Finding the strain along [111] under uniaxial stress that gives HfN (rock salt) a chosen volume per atom

The goal is a volume per atom of 11.697 Å³ for HfN (rock salt), with a tolerance of 0.007 Å³. We vary the strain along [111] under uniaxial stress and calculate each case with MACE-MPA-0 in MACE 0.3.16. The available settings are limited to -1.2, 0, +1.2 and +2.4 %. Other settings cannot be computed.

The first run, at 0 %, gives 11.648 Å³. Here the result is too low. Since stretching a crystal usually gives it more volume, we can tell where to look rather than guess. The next run uses +1.2 %, and it yields 11.696 Å³. The result lies within the tolerance, so no further runs are needed.